The task is to pick out, from 13 crystals of space group C2, a crystal whose density is 5.294 g/cm³ within 0.060 g/cm³. Each candidate is calculated in turn with GFN1-xTB, using tblite 0.8.0. The table below gives the known mean atomic mass of each candidate.

| candidate | mean atomic mass (u) |
|---|---|
| Al2GaIn2P5 | 51 |
| B5As2P3 | 30 |
| Si5Ge6Sn | 58 |
| Al5In3As2P6 | 51 |
| Al2Ga4As3P3 | 54 |
| Al3Ga6In2SbP12 | 51 |
| In2AsP | 84 |
| In3As2P | 88 |
| Ga2AsP | 61 |
| Al2Ga2SbAs2P | 62 |
| Al2AsP | 40 |
| Al5Ga2As7 | 57 |
| AlGa2As2P | 58 |

For crystals of space group C2, earlier results suggest that the mean atomic mass and the density mostly rise together: a higher mean atomic mass tends to mean a higher density. I chose the candidates with this in mind. The first candidate was Al3Ga6In2SbP12, with a density of 3.704 g/cm³. The result lies below the target. The next candidate was In3As2P, with a higher mean atomic mass of 88 u, and it gave 5.284 g/cm³. That matches the target of 5.294 g/cm³ within the tolerance, so this is the crystal I was looking for. It took two runs to find it.